Tuning the minimum direct gap of Ti2SnPb3O9 (P4mm) by biaxial strain in the (001) plane

This search determines the biaxial strain in the (001) plane that brings the minimum direct gap of Ti2SnPb3O9 (P4mm) to 1.837 eV, within 0.030 eV. Calculations use PBEsol and are performed in VASP. Runs are available only at the following settings: -1.5, -0.75, 0, +0.75 and +1.5 %.

Starting at +0.75 %, the result is 1.948 eV. The value is too high, and the direction of change is not yet known. A second run at −0.75 % gives 2.268 eV. A straight line through the last two runs reaches the target at about +1.27 %. The nearest available setting is +1.5 %, which gives 1.847 eV. The result agrees with the target of 1.837 eV within the tolerance. The search is complete after three runs.